# Biaxial strain in the (001) plane required for a given in-plane stress in MnCo2Si (Heusler)

The biaxial strain in the (001) plane at which MnCo2Si (Heusler) attains an in-plane stress of −8.8 GPa, within 0.8 GPa, is sought through calculations with TM in VASP. Results are available solely for -2.4, -1.2, +1.2 and +2.4 %.

Initially, at +1.2 %, the value is 4.3 GPa. It is known that more stretching needs more tensile stress. As the value obtained so far is too high, −2.4 % is chosen next and yields −8.5 GPa. This is within the tolerance of the target, and the search ends.